# Choosing the biaxial strain in the (001) plane that gives ZrHfNb3CN4 (Imm2) a wanted mean nearest-neighbour distance

The task is to find the biaxial strain in the (001) plane that gives ZrHfNb3CN4 (Imm2) a mean nearest-neighbour distance of 2.1469 Å. The result may differ from the target by 0.0020 Å. Each run uses PET-OMAD-S in UPET. We can run calculations at the following settings only: -3, -2, -1 and 0 %.

A first calculation at 0 % yields 2.1942 Å.

The last value was too high. It is known that stretching a crystal usually moves its atoms apart. We therefore try -1 %. With this setting the result is 2.1820 Å.

A straight line through the last two runs reaches the target at about -3.9 %. The nearest available setting is -3 %. It gives 2.1468 Å.

This is within the tolerance of the target. The search stops here.